Find the biaxial strain in the (100) plane at which SnSeS (P2_1/m) has a mean nearest-neighbour distance of 2.624 Å, within 0.001 Å. The runs use PBE+D3(BJ) in VASP. The available settings are limited to -1.6, -0.8, 0, +0.8 and +1.6 %.

We begin at -1.6 % and obtain 2.618 Å. So far the result is too low, and stretching a crystal usually moves its atoms apart. This points to 0 %, which gives 2.632 Å.

A straight line through the last two runs reaches the target at about -0.91 %. The nearest available setting is -0.8 %, which gives 2.625 Å. So the setting sought is -0.8 %, where the value is 2.625 Å. It took three runs to reach 2.624 Å.